### The transverse speed of sound of crystals with the zinc-blende structure and a search for a chosen value

The task is to pick, from 9 crystals with the zinc-blende structure, one with a transverse speed of sound of 2.48 km/s, allowing 0.09 km/s either way. The transverse speed of sound of each candidate is calculated with MACE-MPA-0 in MACE 0.3.16, one at a time.

The table below lists the mean nearest-neighbour distance for each candidate, taken from earlier calculations.

| candidate | mean nearest-neighbour distance (Å) |
|---|---|
| HgO | 2.3000 |
| ZnTe | 2.6869 |
| ZnS | 2.3589 |
| MgO | 1.9934 |
| ZnSe | 2.4891 |
| ZnO | 2.0059 |
| BAs | 2.0811 |
| CdS | 2.5755 |
| ScN | 2.1228 |

Earlier results for crystals with the zinc-blende structure show that those with a larger mean nearest-neighbour distance mostly have a lower transverse speed of sound. We used this to guide our choice of candidates.

The first candidate is BAs, and its transverse speed of sound comes out as 3.92 km/s.

The result is above the target. Following the rule of thumb, we turn to a larger mean nearest-neighbour distance and try ZnSe (2.4891 Å), which gives 2.29 km/s.

A linear estimate from the last two results points to a mean nearest-neighbour distance of roughly 2.4415 Å. Among the crystals not yet calculated, ZnS is nearest at 2.3589 Å, and we obtain 2.78 km/s.

At this point the search comes to an end. The rule and the results so far call for a mean nearest-neighbour distance between 2.3589 Å and 2.4891 Å, but every candidate still untried lies outside that range. The closest value obtained was 2.29 km/s, for ZnSe.